# Among crystals of three elements: finding a crystal with a given band gap

The task was to find a crystal with a band gap of 4.092 eV, within 0.200 eV, among 9 crystals of three elements. Calculations used PBE0 in VASP, one crystal after another. Before these calculations, the structures were relaxed with LDA.

The mean atomic mass did not need calculating. It was known for all candidates, as follows.

```
candidate          mean atomic mass (u)
Zn3TeS2 (P3m1)                       65
Si14SnPb (P-42m)                     45
Mg3ZnO4 (R-3m)                       25
BaCO3 (R32)                          39
ScAlO3 (R3c)                         24
MnZn6O8 (Fm-3m)                      38
Na2Zn3Te4 (P-43m)                    84
BaTiO3 (Amm2)                        47
GaInN2 (P-4m2)                       53
```

Earlier results for crystals of three elements showed a pattern. Those with a higher mean atomic mass mostly had a smaller band gap. This guided the choice.

We started with Si14SnPb. It gave 1.126 eV.

Too low. The next candidate needed a lower mean atomic mass. ScAlO3 had 24 u and gave 7.532 eV.

A linear estimate placed the target at a mean atomic mass of about 35 u. Among the remaining crystals, MnZn6O8 was closest at 38 u. It came out at 4.087 eV.

This was the crystal we were looking for. The search stopped.